Among 13 crystals that contain antimony, one with a maximum zone-centre phonon frequency without LO shift of 148.95 cm⁻¹ (tolerance 9.00 cm⁻¹) is sought. Each candidate is calculated in turn at the PBE+D3(BJ) level in SIESTA.

The mean atomic mass of each candidate is already known and is listed below.

```
candidate           mean atomic mass (u)
GaIn4Sb3P2 (R3m)                    95.6
AlIn2Sb3 (I-4m2)                   103.7
AlGa2In2Sb5 (Imm2)                 100.5
Ga2SbP (P-4m2)                      73.0
In2SbAs (P3m1)                     106.6
GaInSbP (P3m1)                      84.3
Al2SbP (P-4m2)                      51.7
Ba2LaSbO6 (C2/m)                    63.1
Na6BiSb (P-6m2)                     58.6
Ga4SbAsP2 (P-42m)                   67.2
SbBr3 (C2/m)                        90.4
CsHgSb (P6_3/mmc)                  151.8
InSb (wurtzite)                    118.3
```

The selection uses a trend from earlier results for crystals that contain antimony: where the mean atomic mass is higher, the maximum zone-centre phonon frequency without LO shift is mostly lower.

First run: Na6BiSb, with a maximum zone-centre phonon frequency without LO shift of 211.72 cm⁻¹. Since the value is above the target, Ga2SbP is chosen next for its higher mean atomic mass of 73.0 u. It yields 327.20 cm⁻¹. The result for Ga2SbP moved away from the target, contrary to the rule of thumb, so the mean atomic mass is not the only factor. The search continues. Since the value is above the target, AlIn2Sb3 is chosen next for its higher mean atomic mass of 103.7 u. It yields 311.67 cm⁻¹. Above target. Next is InSb, with a higher mean atomic mass (118.3 u). Result: 181.48 cm⁻¹. The result exceeds the target. The next candidate has a higher mean atomic mass: CsHgSb (151.8 u), which gives 146.00 cm⁻¹. The target is reached with CsHgSb (146.00 cm⁻¹), after five runs.